Matching a wanted band gap within crystals that contain yttrium

I wanted to find, among 12 crystals that contain yttrium, one with a band gap of 2.045 eV give or take 0.200 eV. Each candidate was calculated in turn with vdW-DF-cx in SIESTA 5.4.2.

I collected the formation energy of the candidates from earlier calculations in this table:

| candidate | structure | formation energy (eV/atom) |
|---|---|---|
| Y2AsPSe8 | I-4m2 | -0.7009 |
| LaYI2O2 | Imma | -3.0955 |
| LaYAl2O6 | R32 | -3.6645 |
| Y2AsPS8 | I-4m2 | -0.9962 |
| CsYHgS3 | Cmcm | -1.6254 |
| YAlO3 | R-3c | -3.6985 |
| YIn3 | Cu3Au type | -0.4839 |
| Y2Pd2Pb | P4/mbm | -0.8800 |
| Y2AsPO8 | I-4m2 | -2.7395 |
| LuYO3 | I4/mcm | -3.5330 |
| La3YI4O4 | I4mm | -3.0969 |
| LaYCl6 | P-6 | -2.6116 |

Earlier results for crystals that contain yttrium suggest that the band gap is mostly smaller when the formation energy is higher. That guided my choice. I began with Y2AsPO8. Its band gap comes out at 3.897 eV. With the value too high, the next candidate is CsYHgS3, with a higher formation energy (-1.6254 eV/atom). It yields 2.116 eV. This crystal is the one I was searching for.